Among 10 crystals that contain silicon, we look for one with a band gap of 1.877 eV ± 0.070 eV. Candidates are calculated one by one with PBEsol in VASP. The geometries come from a prior relaxation with r2SCAN. Already known for every candidate is its mean atomic mass:

\begin{tabular}{lrr}
\hline
candidate & structure & mean atomic mass (u) \\
\hline
SiGe & zinc blende & 50 \\
Si5Ge6Sn & Pm & 58 \\
SiGe2Pb & P-4m2 & 95 \\
SiC & P3m1 & 20 \\
HfTi7Si8 & Pm & 46 \\
SiGe2SnO8 & Imm2 & 35 \\
HfSi3Ge2C2 & Cmm2 & 54 \\
SiGe2 & Imm2 & 58 \\
SiGeO4 & P2/c & 27 \\
Si5SnC6 & Pm & 28 \\
\hline
\end{tabular}

In earlier results for crystals that contain silicon, mean atomic masses and band gaps mostly move in opposite directions. A higher mean atomic mass thus suggests a smaller band gap. Starting with HfSi3Ge2C2, the calculation gives 0.000 eV. The result is below the target. A lower mean atomic mass is needed, so SiC (20 u) comes next and gives 1.851 eV. This matches the target of 1.877 eV, so this crystal is the one sought. The search ends after two runs.